Among 14 crystals that contain tin, one with an isotopically pure lattice thermal conductivity at 300 K of 32.8 W/(m K) ± 1.0 W/(m K) is to be found. PBEsol calculations in VASP are made for one candidate at a time.

The Debye temperature of each candidate, known from earlier calculations, is listed in the table below.

```
candidate      structure  elastic Debye temperature (K)
Sr6SnO8            Fm-3m                          423.8
Si3SnO8             Cmmm                          892.2
Si4GeSn            I-4m2                          428.9
TaCoSn      half-Heusler                          363.8
ZrNiSn      half-Heusler                          394.3
CdAg2SnTe4         I-42m                          155.0
SiSn2PbO8           Cmmm                          519.3
SnS2               Fd-3m                          288.2
KSnAs             P6_3mc                          212.5
SiGeSn2O8           Cmmm                          658.5
SnC          zinc blende                          470.3
TiPdSn      half-Heusler                          322.6
MgSnN2              R-3m                          650.3
HfPdSn      half-Heusler                          294.8
```

Among crystals that contain tin, a higher Debye temperature has mostly been found together with a higher isotopically pure lattice thermal conductivity at 300 K in earlier results. The choice of the next candidate was guided by this.

First, HfPdSn is tried, giving 16.1 W/(m K).

With the result below the target, TiPdSn is calculated next, as its Debye temperature of 322.6 K is higher. This yields 17.2 W/(m K).

Too low a value is found, so the search moves to a higher Debye temperature. For TaCoSn, with 363.8 K, 21.8 W/(m K) is obtained.

Since the value is too low, a higher Debye temperature is looked for. ZrNiSn (394.3 K) is chosen and gives 18.5 W/(m K).

The rule of thumb is not followed by ZrNiSn, whose result lies further from the target. Other factors than the Debye temperature must play a part, and the search is continued. With the result below the target, Si4GeSn is calculated next, as its Debye temperature of 428.9 K is higher. This yields 33.4 W/(m K).

With this, the sought crystal is found, and no further candidates were calculated.